Matching a target mean nearest-neighbour distance in PtTe2 (CdI2 type) by varying the thickness of a film with (10-10) faces

The question here is at which thickness of a film with (10-10) faces the mean nearest-neighbour distance of PtTe2 (CdI2 type) reaches 2.6859 Å, within 0.0010 Å. We answer it with PBE calculations in CP2K. Only the settings 3.5, 7, 10.5 and 14 Å were available for the runs.

A first calculation at 14 Å gives a value of 2.7110 Å.
The starting setting was at one end of the range, and the value it produced is too high. This leaves only settings on one side to try. We therefore continue with 7 Å, which yields 2.7024 Å.
The change was in the right direction but too small, so we go on to 3.5 Å and obtain 2.6858 Å.
This lies within the tolerance, which completes the search.